**Finding the pressure that gives Al4CuRh (Cmmm) a chosen volume per atom**

For Al4CuRh (Cmmm), we look for the pressure at which the volume per atom equals 15.63 Å³ within 0.08 Å³. Each run uses PBEsol in Quantum ESPRESSO. The calculations cover only the settings 0, 5, 10 and 15 GPa.

We start the search at 15 GPa, which gives 14.67 Å³.

The value so far is too low. Since pressure lowers the volume per atom, the next run moves to 5 GPa, which gives 15.63 Å³. This lies within the tolerance, and the search ends after two runs.